CoHSe2 (Cmcm): finding the pressure that gives the wanted lattice parameter b

At which pressure does the lattice parameter b of CoHSe2 (Cmcm) reach 15.0255 Å, within 0.0600 Å? I answered this with r2SCAN calculations in VASP. The only settings available for runs are 0, 2.5, 5 and 10 GPa.

I began with 0 GPa and got 15.5057 Å. The result so far is too high. Since pressure usually shortens the lattice parameters, I moved to 5 GPa, which gives 15.1860 Å. Right direction, not far enough yet. Next is 10 GPa, giving 14.9033 Å. Between 5 GPa and 10 GPa there is no further setting to try, and neither result is close enough to 15.0255 Å. The nearer of the two is 10 GPa, at 14.9033 Å. If the result changed linearly between them, the target would be reached near 7.8 GPa.